Using PBE+D3 in VASP, we searched for the biaxial strain in the (001) plane giving a volume per atom of 18.775 Å³ for BaSnO2 (P4mm), to within 0.009 Å³. Only the settings -2.25, -1.5, -0.75 and 0 % were accessible to the calculations.

The first run, at 0 %, gave 18.747 Å³. With the first run at one end of the range and its value too low, the remaining settings all lay on one side. We ran -1.5 % next and obtained 18.840 Å³. From a straight line through the last two points, the target lay at about -0.45 %. The run at -0.75 %, the nearest setting, gave 18.779 Å³. The run at -0.75 % gave 18.779 Å³, which met the target of 18.775 Å³, after three runs.